**Looking through crystals of space group Pm to match a required volume per atom**

This search looked for a crystal among 12 crystals of space group Pm with a volume per atom of 17.778 Å³, within 0.600 Å³. The volume per atom was computed one candidate at a time, with PBEsol in GPAW.

For all candidates, the mean atomic mass was already available, as shown in the table.

| candidate | mean atomic mass (u) |
|---|---|
| Si5Ge2C | 37.2 |
| Ti4Ni4Si3Ge | 48.6 |
| SnGeSiC | 57.9 |
| Al8As5P3 | 42.7 |
| Hf2SiSnO8 | 52.6 |
| Ge6Te2Se3S | 80.0 |
| InCuAgSn | 101.2 |
| ZrCoSiGe | 62.7 |
| Pb3Sb | 185.8 |
| Al2GaInSb3As | 84.8 |
| GeSnS2 | 63.9 |
| HfSiGeN4 | 47.9 |

Since earlier results for crystals of space group Pm mostly paired a higher mean atomic mass with a larger volume per atom, this was used to decide which candidate to try.

First, Hf2SiSnO8 was calculated, giving a volume per atom of 11.266 Å³. The value was too low. The next candidate therefore had a higher mean atomic mass: InCuAgSn, with 101.2 u, which gave 19.476 Å³. A linear estimate based on the last two results gave a mean atomic mass of about 91.1 u. The closest remaining candidate, Al2GaInSb3As at 84.8 u, gave 28.488 Å³. Against the rule of thumb, Al2GaInSb3As took the result further from the target. The mean atomic mass was clearly not the only thing that counted, and the search went on. Since the result was above the target, I moved to a lower mean atomic mass and took SnGeSiC (57.9 u). This gave 18.111 Å³. The result was within the tolerance, so this crystal was the one looked for.